Using SevenNet with SevenNet-l3i5, we looked for the strain along [010] under uniaxial stress at which ZnCd4SeS4 (Cm) attains a mean nearest-neighbour distance of 2.5047 Å, accepting results within 0.0003 Å. Runs are available at -2.4, -1.2, 0, +1.2 and +2.4 % and at no other settings.

Beginning at 0 %, we find 2.5016 Å.

The value so far is too low. Since stretching a crystal usually moves its atoms apart, the next run moved to +1.2 %, which gave 2.5037 Å.

The result moved toward the target without reaching it, so the next run goes further, to +2.4 %. It yields 2.5054 Å.

The search ends without a match. Settings +1.2 % and +2.4 % are neighbours, and their results bracket the target of 2.5047 Å without either falling within the tolerance. The closest is +2.4 %, with 2.5054 Å. Interpolating linearly between them puts the target at roughly +1.9 %.

The runs are gathered below, in the same order in which they were performed.

| strain (%) | mean nearest-neighbour distance (Å) |
|---|---|
| 0 | 2.5016 |
| 1.2 | 2.5037 |
| 2.4 | 2.5054 |